Target ionisation energy within films that contain magnesium

Which of these 13 films that contain magnesium has an ionisation energy of 6.003 eV, give or take 0.100 eV? We work through them one by one with PBEsol runs in the unnamed plane-wave code. Each candidate's band gap is known from previous calculations and listed below.

| candidate | crystal structure | film | band gap (eV) |
|---|---|---|---|
| MgF2(110) | rutile | 16.4 Å | 5.934 |
| Mg2V2O7(110) | C2/m | 10.1 Å | 2.823 |
| CaMg2Sb2(10-11) | P-3m1 | 14.2 Å | 0.850 |
| MgCdTe2(11-20) | P3m1 | 11.4 Å | 1.923 |
| Mg3ZnO4(110) | P4/mmm | 8.5 Å | 2.436 |
| MgZnHgTe3(11-20) | P3m1 | 11.2 Å | 1.248 |
| Mg2Zn2CdS5(11-20) | R3m | 3.9 Å | 2.569 |
| Mg4Se3S(11-20) | P-6m2 | 4.5 Å | 2.655 |
| MgZnBeP2(11-20) | – | 8 Å, Be at the surface | 1.206 |
| MgZn4O5(110) | I4/mmm | 6.4 Å | 1.094 |
| MgZnSe2(10-10) | R-3m | 7.7 Å | 0.320 |
| Mg2Zn2HgSe5(100) | I-4m2 | 4.1 Å | 1.807 |
| Mg2AlAgS4(100) | I-42m | 8.5 Å | 1.626 |

In earlier results for films that contain magnesium, those with a larger band gap mostly showed a higher ionisation energy. So we lean on the band gap when choosing.

1. Starting with Mg2V2O7(110): 7.465 eV.
2. Since the value exceeds the target, the next candidate is MgZn4O5(110), whose band gap is smaller at 1.094 eV. Its result is 4.995 eV.
3. From a straight line through the last two results, we'd want a band gap near 1.800 eV. Mg2Zn2HgSe5(100) comes nearest (1.807 eV) and gives 5.587 eV.
4. The linear estimate points to a band gap of about 2.308 eV. Closest among the rest is Mg3ZnO4(110), with 2.436 eV. Result: 4.835 eV.
5. That went the wrong way for Mg3ZnO4(110). Band gap clearly isn't the whole story, but the search goes on. A value below the target calls for a larger band gap. The choice is Mg4Se3S(11-20), whose band gap is 2.655 eV, and its result is 5.941 eV.

So this crystal is the one the search was after. Done after five runs.